Question: at which biaxial strain in the (100) plane does the mean nearest-neighbour distance of Si5GeSn2 (Pm) reach 2.474 Å, within 0.002 Å? We answer this with r2SCAN calculations in GPAW. Runs can be done at 0, +1.5, +3 and +4.5 % and nowhere else. Any answer has to come from one of these settings.

The search begins at +3 %, with a result of 2.463 Å. So far the result is too low. From physics, stretching a crystal usually moves its atoms apart. The next setting is chosen on the side this points to. +4.5 % gives 2.474 Å. This matches 2.474 Å within the tolerance. No further runs are needed.